The question was which of these 11 crystals that contain gallium reaches a maximum zone-centre phonon frequency without LO shift of 335.77 cm⁻¹, give or take 20.00 cm⁻¹. I worked through them one by one with PBE in the unnamed code. Here is the bulk modulus for each candidate, taken from earlier calculations:

\begin{tabular}{lr}
\hline
candidate & bulk modulus (GPa) \\
\hline
Ga2AsP (R3m) & 68.26 \\
Al5GaN6 (P31m) & 189.78 \\
GaInS2 (P4/mmm) & 60.89 \\
GaInN2 (P-4m2) & 143.40 \\
Sc3AlGaN5 (R3m) & 207.67 \\
AlGaWO6 (P-42\_1m) & 204.92 \\
Ga2HgS4 (P-42m) & 42.65 \\
GaInAg2O4 (P-6m2) & 118.56 \\
LaGaIn2O6 (R3) & 133.19 \\
GaN (P6\_3/mmc) & 137.41 \\
GaInAs2N4 (P3m1) & 108.72 \\
\hline
\end{tabular}

Among crystals that contain gallium, a higher bulk modulus has mostly gone with a higher maximum zone-centre phonon frequency without LO shift in earlier results. I let that steer which candidate to try.

The first candidate was GaInN2. Its maximum zone-centre phonon frequency without LO shift is 590.41 cm⁻¹. Too high. Next I took Ga2AsP, whose bulk modulus is lower (68.26 GPa), and got 337.99 cm⁻¹. So this is the crystal I was looking for, and I stopped after two runs.